### Searching crystals that contain nitrogen for a chosen minimum direct gap

Which of 13 crystals that contain nitrogen has a minimum direct gap of 2.310 eV, within 0.100 eV? We calculated the minimum direct gap one candidate at a time with LAK in VASP. The geometries used here come from earlier relaxations with rev-vdW-DF2. Below, each candidate is shown with its known mean atomic mass.

```
candidate  structure  mean atomic mass (u)
HgPI2N          Amm2                  99.9
ScB5N6            Cm                  15.3
CuBiHN           R3m                  71.9
Al3B5N8           C2                  15.4
BSbN2           P3m1                  40.1
ScBN2           P3m1                  20.9
AlBN2           P3m1                  16.5
Al3Ga5N8        Pmm2                  33.9
AlBN2           Pmmn                  16.5
CuBiNF           R3m                  76.4
AlBN2            R32                  16.5
B2SbN3          C2/m                  30.9
CuBiNCl          R3m                  80.5
```

For crystals that contain nitrogen, earlier results show a smaller minimum direct gap mostly where the mean atomic mass is higher, so this trend guides the search. We started with CuBiHN, which gives 0.514 eV. Since the result is too low, we chose Al3Ga5N8, whose mean atomic mass is lower at 33.9 u, and obtained 2.301 eV. That is close enough to the target, 2.310 eV, and the search ends with this crystal after two runs.